# Screening crystals that contain aluminium for a target volume per atom

For 13 crystals that contain aluminium, the volume per atom is computed candidate by candidate with r2SCAN+rVV10 in the unnamed code until one reaches 28.772 Å³ within 0.500 Å³. The candidates and their known mean atomic mass:

```
candidate      structure  mean atomic mass (u)
Al3NiCuIr           Cmcm                    66
Al8NiAg7           Pm-3m                    64
Al3GaP2N2           P3m1                    30
Sc3AlGaN5            R3m                    30
YScAl3GaN6            C2                    31
Al4As3P             Amm2                    45
YSc2AlO6              R3                    30
AlInO3          P6_3/mmc                    38
Al3In3Bi3AsP2         Cm                    99
V2AlN           P6_3/mmc                    36
Al3CoNi2           P-3m1                    43
LaNbAlPbO6      P4_2/mmc                    56
Al2O3                R3m                    20
```

Previous results for crystals that contain aluminium establish a tendency for the volume per atom to be larger where the mean atomic mass is higher. The search makes use of this.

Starting with Al3GaP2N2, the volume per atom is 15.243 Å³. The last value lies below the target. Moving to a higher mean atomic mass, Al3NiCuIr (66 u) is calculated, and 12.980 Å³ is obtained. The result for Al3NiCuIr moved away from the target, contrary to the rule of thumb, indicating that mean atomic mass is not the only factor. To raise the result, the next crystal has a higher mean atomic mass: Al3In3Bi3AsP2, 99 u, giving 28.883 Å³. This is the crystal that was sought, and the search ends.